For Si3Ge (C2/m), the pressure is sought at which the volume per atom comes to 19.85 Å³ within 0.04 Å³. The runs use Tersoff in LAMMPS. Calculations are available only at the following settings: 0, 1, 2, 3 and 4 GPa.

Starting at 3 GPa, the value comes out as 20.02 Å³. The result is too high, and because pressure lowers the volume per atom, the next setting is 4 GPa. It yields 19.83 Å³.

The value falls inside the tolerance around the target, 19.85 Å³, and the search ends. By interpolation, the setting for exactly 19.85 Å³ is about 3.89 GPa.